### The biaxial strain in the (100) plane at which PbZrO3 (Amm2) reaches a set strain normal to the plane

The strain normal to the plane of PbZrO3 (Amm2) depends on the biaxial strain in the (100) plane. The aim is a value of −1.2 %, within 0.2 %. The runs use PBEsol in Quantum ESPRESSO 7.5. Calculations are available only at -3, -1.5, +1.5 and +3 %.

The search starts at −3 %. The result is 2.1 %. A result that is too high calls for a change of setting. The change is chosen because a crystal that is stretched in a plane usually gets thinner across it. −1.5 % is taken next. It yields 1.1 %.

The straight line through the last two points gives +1.9 %. The nearest possible setting is +1.5 %. There the value is −1.1 %. This value is close enough to the target. The search is complete.